Searching crystals that contain germanium for a given minimum direct gap

Among 12 crystals that contain germanium, which one has a minimum direct gap of 4.220 eV to within 0.100 eV? I find out by calculating candidates one by one with vdW-DF-cx, in SIESTA. The structures used here had been relaxed beforehand with PBE, not with the method of the calculations themselves. Known beforehand is the mean atomic mass of each candidate. It is listed here.

```
candidate         mean atomic mass (u)
GeSnO4 (Cmmm)                    42.56
SiGeO4 (C222_1)                  27.45
ZrGe3O8 (P2/m)                   36.43
In2Ge2O7 (C2/m)                  44.26
Zr3Ge3N8 (R-3m)                  43.12
Si2GeSnO8 (Pmmm)                 31.29
LiAgGeO3 (Pmm2)                  39.24
SiGeO4 (P6_3)                    27.45
Si2GeO6 (C2)                     24.98
SiGe2SnO8 (Cmm2)                 35.00
Si2Ge (C2/m)                     42.93
Ge3SnO8 (Immm)                   38.72
```

Among crystals that contain germanium, a higher mean atomic mass has mostly gone with a smaller minimum direct gap in earlier results. I let this guide which candidate to try. I start with Si2Ge and obtain 0.561 eV. Since the result lies below the target, I choose a candidate with a lower mean atomic mass. It is SiGeO4 (P6_3) (27.45 u), and the result is 4.245 eV. So this is the crystal the search was meant to find.